### Pressure needed for Mn2CoIr (C2/m) to reach a target lattice parameter a

At which pressure does the lattice parameter a of Mn2CoIr (C2/m) come to 8.2458 Å, within 0.0030 Å? PBEsol calculations in VASP 6.6.1 were used to find out. The available runs covered 0, 2.5, 5 and 7.5 GPa, and nothing in between or beyond.

Run one was done at 0 GPa and gave 8.3102 Å. The last result was too high. The next setting, 2.5 GPa, was chosen on the side indicated by the fact that pressure usually shortens the lattice parameters. It gave 8.2875 Å.

A straight line through the last two runs reached the target at about 7.1 GPa. The nearest available setting was 7.5 GPa, which gave 8.2456 Å. This was within the tolerance, and the search ended after three runs.